### Adjustment of isotropic strain to reach a set pressure for AlN (zinc blende)

Calculations with r2SCAN in the unnamed code were used to find at which isotropic strain the pressure of AlN (zinc blende) came to 7.4 GPa, within 1.0 GPa. At no setting other than -3, -2.5, -2, -1.5, -1 and -0.5 % was a run possible.

A first calculation at -3 % yielded 22.9 GPa. The result up to this point was too high. Because compressing the lattice raises the pressure, the setting was changed to -1.5 %. This gave 10.4 GPa. From the last two runs, a linear estimate placed the target at roughly -1.14 %. The nearest setting available was -1 %, which gave 6.7 GPa. This lay within the tolerance, and no further settings were tried.